The task is to find a crystal with a minimum optical phonon frequency of 52.11 cm⁻¹, within 3.00 cm⁻¹, among 9 crystals of three elements. Each candidate is calculated separately with r2SCAN+rVV10 in VASP.

The table below lists the bulk modulus of each candidate, as known from earlier calculations.

| candidate | structure | bulk modulus (GPa) |
|---|---|---|
| Al4Se3S | P3m1 | 29 |
| TiSnSe4 | P3m1 | 35 |
| TaFeSb | half-Heusler | 194 |
| NiSb2O6 | P-31m | 158 |
| Al3SbAs2 | I-4m2 | 71 |
| WMoO4 | P-6m2 | 117 |
| InAlSb2 | P-4m2 | 52 |
| HfSnS4 | P-3m1 | 38 |
| In3As2P | I-4m2 | 63 |

The choice is guided by a trend seen in earlier results for crystals of three elements. In these, the minimum optical phonon frequency is mostly higher where the bulk modulus is higher. Starting with TiSnSe4, we obtain 19.87 cm⁻¹. The result falls short of the target. We therefore turn to Al3SbAs2, whose bulk modulus of 71 GPa is higher. Its value is 75.09 cm⁻¹. The last two results define a straight line. It reaches the target at a bulk modulus of roughly 56 GPa, so InAlSb2, at 52 GPa, is next. Its value is 49.56 cm⁻¹. The tolerance is satisfied. The search ends with this crystal.